# Identifying a crystal with a target density among crystals of space group Pm

We sought, among 10 crystals of space group Pm, a crystal with a density of 2.77 g/cm³ to within 0.10 g/cm³. Candidates were calculated one after another with PET-OMAD-S using UPET 0.3.1.

Below, each candidate is listed together with its known mean atomic mass.

```json
[
  {"candidate": "Al4GaIn5As6P4", "mean atomic mass (u)": 66.26},
  {"candidate": "ZrNbNi2", "mean atomic mass (u)": 75.38},
  {"candidate": "Hf2GeN4", "mean atomic mass (u)": 69.38},
  {"candidate": "KNbO3", "mean atomic mass (u)": 36.00},
  {"candidate": "Sc2AlBP4", "mean atomic mass (u)": 31.45},
  {"candidate": "Zn8TeSe3S4", "mean atomic mass (u)": 63.49},
  {"candidate": "Zn2Cd2Te3S", "mean atomic mass (u)": 96.30},
  {"candidate": "HfTi2NbSi8", "mean atomic mass (u)": 49.32},
  {"candidate": "ZrSiC2", "mean atomic mass (u)": 35.83},
  {"candidate": "MgZn3TeSe2S", "mean atomic mass (u)": 67.26}
]
```

Earlier results for crystals of space group Pm show that those with a higher mean atomic mass mostly have a higher density. This trend was used to guide the choice among the candidates.

We began with KNbO3, for which the density is 4.64 g/cm³. The value lies above the target. The next candidate, Sc2AlBP4, has a lower mean atomic mass of 31.45 u and gives 2.76 g/cm³. With the tolerance met, this crystal is identified as the one sought.